At which biaxial strain in its plane does the density of states near the Fermi level of NbWSe3S (single layer) come to 0.547 states/eV per atom within 0.007 states/eV per atom? This was determined from a series of PBE calculations performed with PySCF. Structural relaxation had been carried out with PBEsol before the present calculations. Runs are available at 0, +0.8, +1.6 and +3.2 % and at no other settings.

Starting at 0 %, we obtain 0.628 states/eV per atom. Since the first run was made at an extreme setting and the value obtained was too high, the remaining settings all lie on one side. Of these, +1.6 % is the next, and it gives 0.542 states/eV per atom.

As this falls within the tolerance, the search stops, having taken two runs in total. Exactly 0.547 states/eV per atom would be expected near +1.507 %, as estimated by interpolation between the runs.